Using ABINIT with PW91, we change the biaxial strain in its plane for NiO (single layer) until its net spin moment per atom lies within 0.01 μB of 0.60 μB. Structures were relaxed beforehand with PBE. The available settings are -2, -1, 0, +1 and +2 %, and no others.

The run at +2 % comes first and returns 0.62 μB.

Since the first run, at an extreme setting, came out too high, the search can only move in one direction. +1 % is next and yields 0.60 μB. The result is close enough to 0.60 μB, and the search ends here.